Crystals of space group P4mm: selection by minimum direct gap

Objective: a minimum direct gap of 2.054 eV ± 0.050 eV among 10 crystals of space group P4mm. Method: vdW-DF-C09 in SIESTA, one candidate per run.

The candidates and their volumes per atom, as obtained in earlier calculations, are listed here.

| candidate | volume per atom (Å³) |
|---|---|
| K2Mg2SbP | 27.817 |
| CdSn5O6 | 17.327 |
| Cs2Mg2SbP | 31.379 |
| MgTiSe3 | 27.142 |
| BaTiO3 | 12.748 |
| MgSnO2 | 16.837 |
| MgPbO2 | 16.915 |
| K2TaNbO6 | 12.723 |
| Na2Mg2SbP | 24.216 |
| HfTiPb2O6 | 13.241 |

Guiding rule, from earlier results for crystals of space group P4mm: the volume per atom and the minimum direct gap mostly move in opposite directions, so a larger volume per atom points to a smaller minimum direct gap.

The first candidate is Cs2Mg2SbP. Its minimum direct gap comes out as 1.063 eV.

This is too low, so a crystal with a smaller volume per atom is next: CdSn5O6, with 17.327 Å³. It gives 0.899 eV.

CdSn5O6 deviates from the expected trend: its value moved away from the target. Volume per atom alone does not determine the outcome. Continuing. Since the result is below target, K2TaNbO6 is chosen for its smaller volume per atom of 12.723 Å³. It gives 2.054 eV.

This is the crystal that was looked for, and the search ends.